Using PET-OMat-S in UPET 0.3.1, I went through 13 crystals of space group R-3c one at a time to find one with a Debye temperature of 347 K, allowing 20 K.

The mean atomic mass of each candidate was already known and is listed below.

| candidate | mean atomic mass (u) |
|---|---|
| Pd2RuBi3 | 157 |
| Co3C | 47 |
| LuBO3 | 47 |
| In2S3 | 65 |
| AlBO3 | 17 |
| LaAlO3 | 43 |
| NdAlO3 | 44 |
| GaBO3 | 26 |
| Al2S3 | 30 |
| InBO3 | 35 |
| Ru2O3 | 50 |
| VBO3 | 22 |
| Ga2S3 | 47 |

For crystals of space group R-3c, a higher mean atomic mass had mostly gone with a lower Debye temperature in earlier results. I chose candidates with that in mind.

The first candidate was LaAlO3, and its Debye temperature came out as 628 K.

Too high, so I moved to a higher mean atomic mass and tried In2S3, whose mean atomic mass is 65 u. The result was 254 K.

The last two points, on a straight line, pointed to a mean atomic mass of about 60 u. Among the remaining crystals, Ru2O3 with 50 u was closest. It gave 403 K.

No untried candidate had a mean atomic mass between 50 u and 65 u, which is where the results and the search rule placed the crystal we were after. I closed the search at that point. The closest value came from Ru2O3, at 403 K.